The task is to find the biaxial strain in the (0001) plane at which ScAuGe (P6_3mc) has a volume per atom of 18.099 Å³, to within 0.050 Å³. The calculations use PET-OMat-S in UPET. For this question, results exist at -4.5, -3, -1.5 and 0 % only.

We begin at 0 %, where the calculation gives 19.007 Å³. The value so far is too high. Since stretching a crystal usually gives it more volume, the next setting to try is -1.5 %, which gives 18.649 Å³. From the last two runs, a linear estimate places the target at roughly -3.8 %. The next run is at -4.5 %, the closest available setting, and yields 18.102 Å³. This is close enough to 18.099 Å³ to stop, after three runs in total.